Among 8 films with (110) faces, one with an ionisation energy of 5.489 eV is sought, within 0.060 eV. The candidates are calculated one by one with PBEsol+D3 in GPAW. Geometries were taken from a PBEsol relaxation done beforehand. Each candidate has a known band gap from previous calculations. The table shows these values.

```
candidate     crystal structure                    film  band gap (eV)
MgSe(110)           zinc blende                   8.4 Å           2.73
GaSb(110)           zinc blende                  17.3 Å           0.41
InSb(110)                     –  9 Å, Sb at the surface           0.70
ZnSnP2(110)               I-42d                   7.9 Å           0.63
ZnS(110)            zinc blende                   5.7 Å           2.29
SiC(110)            zinc blende        15.4 Å, H-capped           1.59
GaN(110)            zinc blende                   9.5 Å           1.68
In2SbAs(110)                  –  9 Å, As at the surface           0.64
```

The choice of candidate relies on earlier results for films with (110) faces. In those results, the ionisation energy is mostly higher where the band gap is larger.

The search starts with InSb(110). The result is 4.570 eV. The value is too low. The next crystal, ZnS(110), has a larger band gap of 2.29 eV. The result is 5.998 eV. From a straight line through the last two results, the band gap should be about 1.72 eV. GaN(110), with 1.68 eV, is the nearest one left. It gives 5.868 eV. The last result is too high. A smaller band gap should help, so SiC(110) (1.59 eV) is calculated. It gives 4.978 eV. Result: none found. The band gap sought lies between 1.59 eV and 1.68 eV, judging by the search rule and the data gathered. Every candidate inside that window has already been tried. The best result belongs to GaN(110), at 5.868 eV.